The aim is to find, among 8 crystals that contain carbon, a crystal with a mean nearest-neighbour distance of 2.27 Å, to within 0.01 Å. Each candidate is calculated in turn with PET-MAD-S 1.6 in UPET 0.3.1. Known values of the mean atomic mass for the candidates:

| candidate | mean atomic mass (u) |
|---|---|
| GeSiC2 (I-42d) | 31.18 |
| SiC3 (C2) | 16.03 |
| AlW3C2 (P6_3/mmc) | 100.42 |
| TiV2C3 (Immm) | 30.96 |
| Ge4Sn3C (P-43m) | 82.33 |
| HfTiC2 (P6_3mc) | 62.59 |
| GeSiC2 (P6_3mc) | 31.18 |
| Si4GeC5 (I-4m2) | 24.50 |

For crystals that contain carbon, earlier results show mean atomic mass and mean nearest-neighbour distance mostly rising together: a higher mean atomic mass usually means a larger mean nearest-neighbour distance. I pick candidates accordingly. The search begins with GeSiC2 (I-42d), with a mean nearest-neighbour distance of 1.91 Å. Below the target, so the next candidate should have a higher mean atomic mass. Ge4Sn3C, at 82.33 u, gives 2.30 Å. That is too high, so I turn to a crystal with a lower mean atomic mass: HfTiC2, at 62.59 u. It gives 2.08 Å. The search closes without a hit. Aiming at 2.27 Å, I expected the wanted mean atomic mass to fall between 62.59 u and 82.33 u, following the results so far and the search rule. No candidate left untried falls in that range. My closest result was 2.30 Å, for Ge4Sn3C.